At which pressure does the mean nearest-neighbour distance of ZrHf (WC type) reach 3.118 Å, within 0.002 Å? Calculations with r2SCAN in GPAW answer this. Keep in mind that the crystal can be computed at 0, 1.5, 3 and 4.5 GPa only.

We start at 1.5 GPa. The result is 3.144 Å.

It is known that pressure usually brings the atoms closer together. Since the value so far is too high, this points the search toward 4.5 GPa, and that setting gives 3.117 Å. This meets the target of 3.118 Å within the tolerance, and the search ends.